Looking through crystals that contain zinc for the required volume per atom

The task is to find, among 10 crystals that contain zinc, a crystal whose volume per atom is 17.02 Å³ to within 0.60 Å³. Each candidate is calculated separately using GPAW with PBEsol. For every candidate I already have the mean atomic mass, given in this table.

```
candidate,structure,mean atomic mass (u)
ZnCdGeO4,Imma,45
Zn2SiSnO6,R3,37
HfZn2PbO6,R3,61
K4ZnAs2,C222_1,53
Zn3SeS2,P2/m,57
ZnPt3,Cu3Au type,163
ZnCu2SiSe4,I-42m,67
CeZn5,P6/mmm,78
Mg2ZnO3,I4/mmm,27
ZnCdHgSe3,P3m1,103
```

Among crystals that contain zinc, earlier results show that a higher mean atomic mass mostly goes with a larger volume per atom. I let this guide which candidate to try.

1. The first calculation, for ZnCdGeO4, gives 11.56 Å³.
2. The value is too low. So the next pick is CeZn5, whose mean atomic mass is higher, at 78 u. It gives 16.71 Å³.

This is the crystal I was looking for, so the search ends after two runs.